### Extinction coefficient at 589 nm of MoSe2 (P6_3/mmc) as a function of biaxial strain in the (11-20) plane

Which biaxial strain in the (11-20) plane gives MoSe2 (P6_3/mmc) an extinction coefficient at 589 nm of 0.734, within 0.004? This is found by calculation, with r2SCAN+D3(BJ) in VASP. The choice is restricted to 0, +0.8, +1.6 and +2.4 %.

The first run, at 0 %, gives 0.766. The first run used the setting at one end of the range, and its value was too high. Only settings on one side remain, so +0.8 % is next. It gives 0.736. The result is within the tolerance. The search is complete after two runs.